Status of the search among crystals of space group P6_3/mmc that contain sulfur for a wanted elastic constant C11

The task is to find, among 10 crystals of space group P6_3/mmc that contain sulfur, a crystal whose elastic constant C11 is 111.25 GPa to within 2.00 GPa. Each candidate is calculated separately using the unnamed plane-wave code with PBEsol.

For each candidate, the mean nearest-neighbour distance from earlier calculations is listed below.

```
candidate  mean nearest-neighbour distance (Å)
BaTaS3                                   2.654
GaInS3                                   2.445
ScInS2                                   2.694
AlAuS2                                   2.312
NaLiS2                                   2.465
BaNbS3                                   2.658
TlBiS2                                   2.903
Ga2CS                                    2.271
InTlS2                                   2.765
ScTlS2                                   2.714
```

For crystals of space group P6_3/mmc that contain sulfur, the elastic constant C11 is mostly lower where the mean nearest-neighbour distance is larger, according to earlier results. This guided my choice.

I started with ScInS2. Its elastic constant C11 comes out as 95.99 GPa. Since the result is too low, I moved to BaTaS3, whose mean nearest-neighbour distance is smaller at 2.654 Å. The result is 91.50 GPa. The result for BaTaS3 moved away from the target, against the rule of thumb, so the mean nearest-neighbour distance is not all that counts. I continue the search. Since the result is too low, I moved to NaLiS2, whose mean nearest-neighbour distance is smaller at 2.465 Å. The result is 50.38 GPa. For NaLiS2 the value moved the wrong way, contrary to what the rule of thumb suggests. So the mean nearest-neighbour distance does not decide everything, and I carry on. Since the result is too low, I moved to Ga2CS, whose mean nearest-neighbour distance is smaller at 2.271 Å. The result is 239.19 GPa. From a linear estimate over the last two runs, the mean nearest-neighbour distance should be about 2.402 Å. The closest remaining candidate is GaInS3 at 2.445 Å, which gives 111.42 GPa. This crystal meets the target of 111.25 GPa, and I stopped the search here.